**AlGa3In2P6 (Cm): finding the right strain along [010] under uniaxial stress for a target transverse strain**

So for AlGa3In2P6 (Cm), we're looking for the strain along [010] under uniaxial stress where the transverse strain comes out at -0.389 %, within 0.080 %. The runs are PET-OMAD-S, done in UPET 0.3.1. The choices are -3, -1.5, +1.5 and +3 %. Those are the only settings we can run.

Start with -3 %. It comes out at 0.756 %. So far the value is too high. We know that a crystal that is stretched in one direction usually shrinks across it. So the next setting is -1.5 %. It gives 0.386 %. A linear estimate from the last two runs says about +1.6 %. Closest available is +1.5 %. It gives -0.390 %. This one is within the tolerance. So we are finished. It took three runs.